### Searching over the share of I replaced by Br for a wanted lattice parameter c of Cs4ZrHfI12 (R-3m)

The task is to find the share of I replaced by Br at which Cs4ZrHfI12 (R-3m) has a lattice parameter c of 39.21 Å. A deviation of 0.08 Å is allowed. Each run uses PBEsol in the unnamed plane-wave code. The calculations can be done only at 0, 33.3, 41.7, 91.7 and 100 %.

The first run is at 91.7 %. It gives 37.62 Å. We are below the target. With one run, the trend is unknown. The next run is at 41.7 % and gives 39.01 Å.

By a straight line through the last two points, the target lies at about 34.5 %. We run at 33.3 %, the nearest setting. This gives 39.21 Å. The result agrees with 39.21 Å within the tolerance. The search ends after three runs.